The aim is to find the share of Ti replaced by W at which Ti2O (CdI2 type) has a density of states near the Fermi level of 0.453 states/eV per atom (within 0.008 states/eV per atom), using PBE calculations carried out with VASP. At 0, 5.56, 12.5 and 25 %, and at no other setting, runs could be performed.

At 25 %, the initial value is 0.591 states/eV per atom.

The first run was made at one end of the available range, and its result was too high. Only settings on one side of it therefore remain, and the next run uses 12.5 %, which gives 0.533 states/eV per atom.

The last step went in the right direction but not far enough, so the next run is at 5.56 %, which gives 0.457 states/eV per atom.

The result meets the target of 0.453 states/eV per atom within the tolerance, which ends the search.

In the table that follows, each run mentioned above appears in the order in which it was performed.

```
share replaced (%)  DOS within 0.4 eV of the Fermi level (states/eV per atom)
25                                                                      0.591
12.5                                                                    0.533
5.56                                                                    0.457
```